# A crystal with the target work function among films that contain phosphorus

I want to find which of 8 films that contain phosphorus has a work function of 4.98 eV, within 0.04 eV. I calculate the work function one candidate at a time with PBEsol in the unnamed code.

Below is the mean nearest-neighbour distance of each candidate, taken from earlier calculations.

| candidate | crystal structure | film | mean nearest-neighbour distance (Å) |
|---|---|---|---|
| Nb2AsP(010) | Pc | 9.6 Å | 2.50 |
| Ta2BP(11-20) | R-3m | 5.0 Å | 2.28 |
| Ga5SbAs2P2(100) | Imm2 | 6.0 Å | 2.42 |
| ZrRuP(001) | Pnma | 14.6 Å | 2.47 |
| GaNi7P2(100) | I4/mmm | 5.4 Å | 2.24 |
| NiP2(001) | Pa-3 | 13.5 Å | 2.18 |
| CuP2(110) | P2_1/c | 7.1 Å | 2.23 |
| MgCu4P2(001) | P4_2/mnm | 5.6 Å | 2.29 |

The choice is guided by earlier results for films that contain phosphorus, where a larger mean nearest-neighbour distance has mostly come with a smaller work function.

I start with Ta2BP(11-20), which gives 4.58 eV.

The value falls short, so the next candidate is NiP2(001), with the smaller mean nearest-neighbour distance of 2.18 Å. I get 4.97 eV.

I stopped here, since this crystal fits the target of 4.98 eV.